The question here is at which pressure the lattice parameter c of Ti3SnPb2O9 (P4/mmm) reaches 11.90 Å, within 0.01 Å. Calculations with MACE-MPA-0 in MACE are used to answer it. Calculations can be run only at the following settings: 0, 2, 4 and 6 GPa.

We start at 6 GPa, which gives 11.78 Å. So far the result is too low. It is known that pressure usually shortens the lattice parameters, and this points to 2 GPa as the next setting. That run gives 11.85 Å.

From the last two runs, a linear estimate places the target near -0.9 GPa. The run at 0 GPa, the nearest available setting, gives 11.90 Å. This meets the tolerance, and no further runs are needed.